### A wanted effective hole mass among crystals that contain gallium: search notes

I go through 8 crystals that contain gallium one by one, calculating the effective hole mass with r2SCAN+D4 in VASP, until one is within 0.01 mₑ of 0.24 mₑ. Structure relaxation was done earlier, with PBE+D3(BJ). Table of band gap for the candidates, taken from earlier calculations:

\begin{tabular}{lrr}
\hline
candidate & structure & band gap (eV) \\
\hline
Ga2In4Se5S & Cm & 0.86 \\
GaIn3Se4 & Pm & 0.73 \\
GaInS2 & R3m & 1.38 \\
Ga5InTe6 & Cm & 1.02 \\
Ga3InTe2Se2 & P3m1 & 0.72 \\
Ga3InSe3S & P3m1 & 1.11 \\
GaSe & P6\_3mc & 1.26 \\
GaInTeSe & P-6m2 & 0.67 \\
\hline
\end{tabular}

Among crystals that contain gallium, a larger band gap has mostly gone with a larger effective hole mass in earlier results, so I let the band gap guide my choice.

Run 1 is GaIn3Se4, giving 0.20 mₑ. Too low, so next a crystal with a larger band gap: Ga2In4Se5S, at 0.86 eV. It gives 0.24 mₑ. This is the crystal sought. Search finished after two runs.